The task is to identify, among 8 crystals that contain titanium, one with a formation energy of −3.003 eV/atom within 0.100 eV/atom. Calculations with MACE-MPA-0 in MACE 0.3.16 are carried out for one candidate at a time.

Earlier calculations give the following values of the mean nearest-neighbour distance for the candidates.

\begin{tabular}{lr}
\hline
candidate & mean nearest-neighbour distance (Å) \\
\hline
Ti2Sb (I4/mmm) & 2.7661 \\
Ba2CaTi3O9 (Cmm2) & 2.0502 \\
TiTaRu4 (F-43m) & 2.6833 \\
TiSe2 (Pbcn) & 2.4693 \\
ScTi3N4 (Cmmm) & 2.1385 \\
KLaTiO4 (P4/nmm) & 2.1285 \\
BaSrTiPbO6 (F-43m) & 2.1857 \\
Hf2Ti4SiGeO16 (I222) & 1.9052 \\
\hline
\end{tabular}

Within crystals that contain titanium, earlier results suggest that the formation energy is mostly higher where the mean nearest-neighbour distance is larger. The candidates are chosen with this in mind. The first candidate is ScTi3N4, whose formation energy comes out as −1.824 eV/atom. The last result is too high, so a crystal with a smaller mean nearest-neighbour distance was taken next: Hf2Ti4SiGeO16, with a mean nearest-neighbour distance of 1.9052 Å. It gave −3.072 eV/atom. This identifies the crystal sought, and no further candidates need to be examined.